### Tuning the density of Ga6PN5 (Cm) through the biaxial strain in the (001) plane

To see where the density of Ga6PN5 (Cm) comes to 5.484 g/cm³ within 0.010 g/cm³, I varied the biaxial strain in the (001) plane and calculated each case with PET-MAD-S 1.6 in UPET. Any run I do has to be at one of 0, +1, +2 and +3 %, as no other settings are possible.

I started at 0 % and got 5.693 g/cm³.

The value so far was too high. Since stretching a crystal usually lowers its density, I knew which side to go to, and the next run at +1 % gave 5.625 g/cm³.

From a linear estimate based on the last two results, the target should lie near +3.1 %. I ran the closest available setting, +3 %, and got 5.491 g/cm³.

Close enough to the target, so I stopped here.